From 9 crystals that contain gallium, a crystal is to be identified whose formation energy is -0.13 eV/atom, within 0.02 eV/atom. The formation energy is obtained one candidate at a time from PET-MAD-S 1.6 calculations in UPET.

The volume per atom of each candidate is known from earlier calculations and is listed below.

| candidate | structure | volume per atom (Å³) |
|---|---|---|
| GaAlN2 | P4/mmm | 8.8 |
| GaSbTe2Se | Imm2 | 27.2 |
| Al2Ga2BiSb3 | Pmm2 | 29.9 |
| Zr10AlGaPb6 | P-31m | 22.3 |
| AlGa2Cd3Sb3Te3 | Cm | 32.0 |
| ScGa2InN4 | Imma | 10.6 |
| AlGaSbN | P3m1 | 18.7 |
| Li2GaAu | F-43m | 14.8 |
| GaBSb2 | P3m1 | 23.2 |

The choice is guided by earlier results for crystals that contain gallium: where the volume per atom is larger, the formation energy is mostly higher as well.

The search begins with ScGa2InN4. Its formation energy is calculated to be -0.60 eV/atom. To raise the result, the search moves to a larger volume per atom: GaBSb2, with 23.2 Å³, gives 0.21 eV/atom. The last two results, joined by a straight line, point to a volume per atom of about 17.9 Å³. The nearest candidate left is AlGaSbN (18.7 Å³), which gives -0.14 eV/atom. This crystal is therefore the one sought, and the search ends.